### Finding the biaxial strain in the (001) plane at which MgZnW2O8 (P2) reaches a target effective electron mass

Calculations with PBE in Quantum ESPRESSO were used to determine the biaxial strain in the (001) plane at which MgZnW2O8 (P2) attains an effective electron mass of 1.679 mₑ, within 0.030 mₑ. Only the settings -2, -1, 0, +1 and +2 % are accessible in the present set of runs.

We started at 0 %, which gives 1.728 mₑ. A second run at -1 %, made because the first value was too high and the direction not yet known, yields 1.916 mₑ. Because the previous step led away from the target, we tried +1 % instead, which yields 1.598 mₑ. No setting reached the target of 1.679 mₑ. The neighbouring settings 0 % and +1 % bracket it, but neither result lies within the tolerance. The closest is 0 %, with 1.728 mₑ, and linear interpolation between the two results places the target at about +0.4 %.